This section determines the biaxial strain in the (110) plane at which GaAlAs2 (P-4m2) attains an in-plane stress of -1.7 GPa, within 0.3 GPa, using PBE calculations carried out in the unnamed plane-wave code. Calculations are available at -3, -1.5, +1.5 and +3 % and at no other settings.

A first calculation is made at +1.5 % and returns 1.5 GPa.

So far the result is too high. It is known that more stretching needs more tensile stress, and this points the search toward -1.5 %. The value there is -1.7 GPa. That is close enough to the target of -1.7 GPa, so no further run is needed.